The question was at which biaxial strain in the (0001) plane the band gap of W4Se5S3 (P3m1) reached 0.43 eV, within 0.02 eV. I answered it with calculations using PBE+D3(BJ) in GPAW. Only the settings -2, -1, 0, +1 and +2 % were available for runs, so I could not check anything in between.

The starting point was 0 %, and the run there gave 0.76 eV. This was too high. With only one result I could not tell which way to move, so the second run was at −1 %, giving 0.77 eV.

The step had been in the wrong direction, so I turned around and ran +1 % on the other side. That gave 0.60 eV. From a linear estimate based on the last two runs, the target lay at about +3.0 %. I used +2 %, the nearest setting available, and got 0.42 eV. That met the target: at +2 % the value was 0.42 eV, against 0.43 eV, after four runs in total.